### Which of the crystals with the zinc-blende structure has the width of the top valence band we are after?

Which of 13 crystals with the zinc-blende structure has a width of the top valence band of 3.3 eV, within 0.2 eV? We calculate the width of the top valence band with PBE in the unnamed code, one candidate at a time.

Earlier calculations give the volume per atom of each candidate, listed in the table below.

| candidate | volume per atom (Å³) |
|---|---|
| KCl | 44.1 |
| AlN | 10.7 |
| BaS | 43.5 |
| CdS | 26.0 |
| PbTe | 49.3 |
| ZnSe | 23.6 |
| BAs | 13.9 |
| CsI | 83.5 |
| InP | 26.5 |
| CuCl | 19.9 |
| BN | 6.0 |
| BeSe | 17.4 |
| CsBr | 68.7 |

Earlier results for crystals with the zinc-blende structure show that those with a larger volume per atom mostly have a smaller width of the top valence band. We use this to guide the choice.

Our first run is for CuCl, which gives 1.1 eV. Too low. Next is BN, whose volume per atom is smaller, at 6.0 Å³. Its result is 6.5 eV. From a linear estimate based on the last two runs, the target should lie at a volume per atom near 14.2 Å³. The closest candidate left is BAs, with 13.9 Å³. Its result is 5.1 eV. Too high. Next is BeSe, whose volume per atom is larger, at 17.4 Å³. Its result is 3.2 eV. That is close enough: BeSe gives 3.2 eV. The search is finished after four runs.